Exercise: choosing from crystals of space group F-43m by Fermi velocity

Out of 12 crystals of space group F-43m, the aim was to find one with a Fermi velocity of 2.709 ×10⁵ m/s, allowing 0.300 ×10⁵ m/s. Candidates were calculated one after another with PBEsol in GPAW. Each candidate's volume per atom had been calculated earlier. The values were as follows.

```
candidate  volume per atom (Å³)
Li2AlRh                    13.3
MgMn2Co                    13.0
LiAgPtSn                   16.4
LiZnAuSn                   17.2
Cu2AgSb                    16.2
AlCoCuRh                   12.2
TiAlWMo                    15.3
LiPdRhBi                   16.1
AgAu2Bi                    20.0
MnAgPtGe                   15.3
LiAlAgAu                   15.7
CuAgAuSn                   17.1
```

Among crystals of space group F-43m, earlier results showed that the Fermi velocity was mostly higher where the volume per atom was larger. The search followed this trend.

The search started with LiPdRhBi. Its Fermi velocity was 4.281 ×10⁵ m/s. The last value exceeded the target, so TiAlWMo, with its smaller volume per atom of 15.3 Å³, was calculated next, giving 2.499 ×10⁵ m/s. This crystal fell within the tolerance, so the search was complete after two runs.